The biaxial strain in the (001) plane at which the density of Zr2HfTiO8 (P-42m) comes to 6.745 g/cm³, within 0.010 g/cm³, is sought. Calculations were performed with PET-OMat-S+D3(BJ) in UPET. No settings other than -1.5, -0.75, 0, +0.75 and +1.5 % were considered in the calculations.

At 0 %, the first run yields 6.845 g/cm³. The next run used +0.75 %, which gave 6.780 g/cm³. This setting was chosen on the side indicated by physics, since stretching a crystal usually lowers its density and the preceding value was too high. A straight line through the last two runs reaches the target at about +1.15 %. The nearest available setting is +1.5 %, which gives 6.714 g/cm³. Between the neighbouring settings +0.75 % and +1.5 % the result passes through the target 6.745 g/cm³, but neither setting gives a value within the tolerance. A straight line through the two results meets the target at about +1.15 %. The closer setting is +1.5 %, with 6.714 g/cm³.